The task is to find, among 14 crystals of four elements, one with a mean nearest-neighbour distance of 2.03 Å within 0.04 Å. Each candidate is calculated in turn with PBEsol in VASP.

For all candidates, the mean atomic mass is given below:

```
candidate          mean atomic mass (u)
TaNbO4F2 (P4/mmm)                 46.98
CdSnTeSe (P4/mmm)                109.42
Fe4Sb3AsS4 (P1)                   65.99
Sc6GaInN8 (C2)                    35.40
BaSrLi2P2 (Imm2)                  50.13
Al4CoNiIr2 (I4mm)                 76.25
ZnCdW4O10 (Amm2)                  67.07
ZnCdSnO4 (Pmma)                   51.50
La2PdPtSi4 (Amm2)                 86.46
SiGe2PbO8 (Pmmm)                  42.38
CoNiAsP (Pmm2)                    55.88
NbInPb2O6 (Amm2)                  71.81
SrCaPI (P4/mmm)                   71.39
Hf2NbCN2 (P3m1)                   81.65
```

To choose the next candidate, use the trend seen earlier for crystals of four elements: those with a higher mean atomic mass mostly have a larger mean nearest-neighbour distance. The first candidate is Hf2NbCN2, with a mean nearest-neighbour distance of 2.22 Å. Since the value is too high, the search moves to a lower mean atomic mass. The choice is NbInPb2O6 (71.81 u), which gives 2.03 Å. After two runs, NbInPb2O6 gives 2.03 Å and so meets the target of 2.03 Å.